Which of 10 crystals that contain antimony has a volume per atom of 25.398 Å³, within 0.700 Å³? To answer this, the candidates are calculated one at a time with PBEsol in GPAW. The candidates and their known values of mean atomic mass are shown below.

| candidate | structure | mean atomic mass (u) |
|---|---|---|
| NaZnSb | P4/nmm | 70.04 |
| Ba2VSbO6 | P4/mmm | 54.34 |
| AlGaInSb3 | Cm | 96.13 |
| NaSb | P4/mmm | 72.38 |
| Ga3InSb2As2 | Pm | 89.67 |
| Al4Ga2Sb3As3 | Cm | 69.79 |
| Cs2AgBiSb2 | P-4m2 | 137.70 |
| InBSbN | P3m1 | 65.35 |
| Rb2AgSbBr6 | Fm-3m | 88.00 |
| BSb | R-3m | 66.28 |

Earlier work on crystals that contain antimony gives a rule. A higher mean atomic mass mostly means a larger volume per atom. The search follows this rule.

The search begins with BSb, which gives 18.079 Å³.

This lies below the target. A crystal with a higher mean atomic mass is tried next: Ga3InSb2As2, at 89.67 u. The result is 26.988 Å³.

By a linear estimate, the target needs a mean atomic mass of about 85.50 u. Among the remaining crystals, Rb2AgSbBr6 is closest (88.00 u). It gives 33.628 Å³.

The value for Rb2AgSbBr6 does not follow the rule of thumb. It moved away from the target. Other factors besides the mean atomic mass matter. The search continues. Since the last value exceeds the target, a candidate with a lower mean atomic mass is chosen. Al4Ga2Sb3As3 (69.79 u) gives 25.811 Å³.

That matches the target. No further crystal needs to be checked.